The aim is to find the pressure at which Pt2Si (I4/mmm) has a density of 15.311 g/cm³, within 0.020 g/cm³. Method: PBEsol in VASP. Calculations can be done at 0, 1.5, 3 and 6 GPa and at no other setting.

A run at 0 GPa yields 15.126 g/cm³. 3 GPa comes next, because pressure raises the density and the value so far is too low. It gives 15.320 g/cm³. Close enough to the target. Search finished after two runs. Interpolation puts the exact value of 15.311 g/cm³ at about 2.86 GPa.